Of 11 crystals of three elements, we looked for one with an electronic permittivity of 3.356 to within 0.200, calculating the electronic permittivity with PBEsol in VASP 6.6.1 for one candidate at a time.

The table below lists the minimum direct gap of each candidate from earlier calculations.

| candidate | minimum direct gap (eV) |
|---|---|
| Al4As3P (R3m) | 2.0 |
| CsLiCl2 (P4/nmm) | 5.4 |
| K2MgH4 (I4/mmm) | 3.7 |
| LiNbO3 (R3c) | 3.5 |
| KIO3 (R3m) | 2.1 |
| ScInN2 (Pmc2_1) | 2.2 |
| K3I2Br (P4/mmm) | 3.5 |
| MgIn2O4 (spinel) | 1.9 |
| Na2MgSe2 (Ibam) | 2.1 |
| ThCN (C2/m) | 1.9 |
| ZrCoSb (half-Heusler) | 1.8 |

The choice was guided by earlier results for crystals of three elements: a larger minimum direct gap mostly went with a lower electronic permittivity.

1. The search began with ThCN, at 7.523.
2. The result was above the target, so LiNbO3 came next, at a larger minimum direct gap of 3.5 eV. It gave 5.483.
3. The linear estimate pointed to a minimum direct gap of about 5.2 eV. Among the remaining candidates, CsLiCl2 was nearest with 5.4 eV, and it gave 2.753.
4. To bring the value up, we picked K2MgH4, with a smaller minimum direct gap of 3.7 eV, and obtained 3.284.

This was the crystal being looked for, and the search ended there.